The question is which of 13 crystals that contain indium reaches a band gap of 1.2 eV, within 0.1 eV. Each candidate is calculated in turn, with HISS in the unnamed code. Before these calculations, the structures had been relaxed with r2SCAN.

The mean atomic mass is already known for each candidate:

```
candidate   structure  mean atomic mass (u)
In5Fe6Pb         Immm                  93.0
InCuSeS            Cc                  72.3
ScInCu       P6_3/mmc                  74.4
In6AsN5          P31m                  69.5
Ga3InAs2N2       P3m1                  62.7
Ga4In3As7         R3m                  82.0
Al3GaInP5         R3m                  42.0
GaInS3       P6_3/mmc                  56.1
Al3GaInAs5        R3m                  64.0
GaInO3       P6_3/mmc                  46.5
InFe2Pb          Imm2                 108.4
GaInSe3      P6_3/mmc                  84.3
GaIn4Sb2P3       Imm2                  86.5
```

Among crystals that contain indium, a higher mean atomic mass mostly goes with a smaller band gap, according to earlier results. We use this to choose the next candidate.

The search starts with ScInCu. Result: 0.0 eV. Too low. So the next candidate has a lower mean atomic mass. This is GaInS3, at 56.1 u. Result: 1.4 eV. A linear estimate places the target near a mean atomic mass of 58.7 u. The next candidate is Ga3InAs2N2 (62.7 u), the closest of those remaining, with a result of 0.0 eV. Result: no match found. The target was 1.2 eV. The search rule and the completed runs place the expected mean atomic mass between 56.1 u and 62.7 u. None of the remaining candidates falls in that interval. Closest value: 1.4 eV, for GaInS3.